Finding the biaxial strain in the (0001) plane that gives GaInSeS (R3m) a chosen minimum direct gap

The minimum direct gap of GaInSeS (R3m) is to reach 0.91 eV within 0.03 eV. The biaxial strain in the (0001) plane needed is found by calculations with PBE+D3(BJ) in Quantum ESPRESSO 7.5. Runs are possible only at -1.6, -0.8, 0, +0.8 and +1.6 %.

At 0 % the value is 0.76 eV. The result is too low, but a single run does not give the direction. At +1.6 %: 0.45 eV. By a straight line through the last two runs, the target lies at about -0.77 %. Run at -0.8 %, the nearest available: 0.93 eV. The search is complete after three runs, as this result lies within tolerance.